**Al8Sb3As3P2 (P3m1): finding the strain along [0001] under uniaxial stress that gives a chosen transverse strain**

We seek the strain along [0001] under uniaxial stress at which the transverse strain of Al8Sb3As3P2 (P3m1) comes to -0.5 %, within 0.1 %. Each run is a calculation with PET-MAD-S 1.6 in UPET 0.3.1. Runs are possible at -2.4, -1.2, +1.2 and +2.4 % and at no other setting.

The first run, at +1.2 %, gives -0.2 %. The value so far is too high. It is known that a crystal that is stretched in one direction usually shrinks across it. The next setting is therefore +2.4 %, on the side this points to. It gives -0.5 %. With this result the target is met within the tolerance. In total the search took two runs.